# Which of the crystals of three elements has the wanted band gap

Search among 9 crystals of three elements for a band gap of 0.759 eV, tolerance 0.100 eV. Each candidate run separately with HSEsol in VASP 6.6.1. Note on geometry. Relaxed earlier with r2SCAN, a different method. Mean atomic mass for all candidates, known beforehand:

| candidate | structure | mean atomic mass (u) |
|---|---|---|
| Cd6Sb3As | R-3m | 111.47 |
| Ca2ZnH6 | I4/mmm | 16.84 |
| Sn2SeS | P4/mmm | 87.11 |
| Al2SbP | Pm | 51.67 |
| MgMnO2 | P2_1/m | 27.81 |
| YNiBi | half-Heusler | 118.86 |
| TlCu2Br3 | Cmcm | 95.20 |
| NaLiSe2 | P-3m1 | 46.97 |
| Sc2GeTe4 | I-4m2 | 96.13 |

We pick using a trend seen before in crystals of three elements. Those with a higher mean atomic mass mostly have a smaller band gap. The trend is not assumed beyond crystals of three elements.

Began with MgMnO2, which gives 3.711 eV.

Too high. Next comes Cd6Sb3As, whose mean atomic mass is higher at 111.47 u. Its result is 0.000 eV.

From the last two results, a straight line points to a mean atomic mass of about 94.36 u. Ran TlCu2Br3 (95.20 u): 3.096 eV.

Linear estimate for mean atomic mass: 107.48 u. Sc2GeTe4 is closest among those left, with 96.13 u. Value 0.807 eV.

That matches the target of 0.759 eV. This is the crystal we looked for.